The substitution energy of antimony-doped crystals and the search for a match

The task is to find which of 9 antimony-doped crystals has a substitution energy of 1.131 eV, give or take 0.090 eV. Each candidate is calculated in turn with PBE+D3(BJ), using VASP 6.6.1.

Earlier calculations already provide the change in volume per atom of each candidate, as listed below.

```
candidate   crystal structure                                                                defect  change in volume (%)
NbWSe2S2                 P3m1                                            Sb-doped, cell of 24 atoms                 2.797
Sn3Se4S2                   Cm                                            Sb-doped, cell of 27 atoms                −0.539
WMo2Se3S3                  Cm                                            Sb-doped, cell of 27 atoms                 0.316
HfSe2               CdI2 type    Sb-doped, −3% biaxial strain in the (0001) plane, cell of 27 atoms                −0.229
NbWTeS3                  P3m1                                            Sb-doped, cell of 24 atoms                 2.909
TiMoSeS3                 P3m1                                            Sb-doped, cell of 24 atoms                 2.534
SnO                    P4/nmm                                            Sb-doped, cell of 32 atoms                −1.958
TiMoTe2Se2              P-6m2  Sb-doped, −0.8% biaxial strain in the (0001) plane, cell of 24 atoms                −0.095
WMoSe2S2                   Pm                                            Sb-doped, cell of 24 atoms                 0.672
```

Earlier results for antimony-doped crystals show that those with a larger change in volume per atom mostly have a higher substitution energy as well. This trend guides the choice among the candidates.

Starting with Sb-doped NbWTeS3, we find a substitution energy of 3.275 eV. To bring the value down toward the target, we take Sb-doped Sn3Se4S2, with a smaller change in volume per atom of −0.539 %. Its result is 1.483 eV. The last result lies above the target, which calls for a smaller change in volume per atom. The candidate Sb-doped SnO, at −1.958 %, yields 0.999 eV. After three runs, the search comes up empty. The results point to a change in volume per atom somewhere between −1.958 % and −0.539 % for the wanted crystal, but no remaining candidate has one there. The nearest was Sb-doped SnO, at 0.999 eV.